## Searching among crystals of space group Imm2 for a given effective electron mass

To find which of 13 crystals of space group Imm2 has an effective electron mass of 0.171 mₑ within 0.020 mₑ, candidates are calculated one at a time with r2SCAN in GPAW 26.7.0.

The candidates and their minimum direct gap, as found in earlier calculations, are as follows.

| candidate | minimum direct gap (eV) |
|---|---|
| B3Sb2As | 1.47 |
| TiSi4C5 | 1.54 |
| CsRbSnI5F | 0.99 |
| Zn3Te2Se | 1.60 |
| AlGaTeS2 | 2.51 |
| NaNO2 | 3.02 |
| B3As2N | 0.92 |
| Si3GeSn2 | 0.82 |
| HfSi2PbO8 | 2.05 |
| BaSrZr2O6 | 4.10 |
| Si3Ge2O10 | 5.49 |
| MgZn2Se3 | 2.31 |
| SiGeSn2O8 | 2.51 |

In earlier results for crystals of space group Imm2, minimum direct gap and effective electron mass have mostly risen together, a larger minimum direct gap going with a larger effective electron mass. This helps decide which candidate to try.

First, BaSrZr2O6 is calculated. Its effective electron mass is 0.657 mₑ. Since the value is too high, the search turns to a smaller minimum direct gap, choosing NaNO2 (3.02 eV). It gives 2.683 mₑ. The result for NaNO2 moved away from the target, against the rule of thumb, so the minimum direct gap is not all that counts. The search continues. Since the value is too high, the search turns to a smaller minimum direct gap, choosing Si3GeSn2 (0.82 eV). It gives 0.180 mₑ. That matches the target of 0.171 mₑ, and the search stops with this crystal.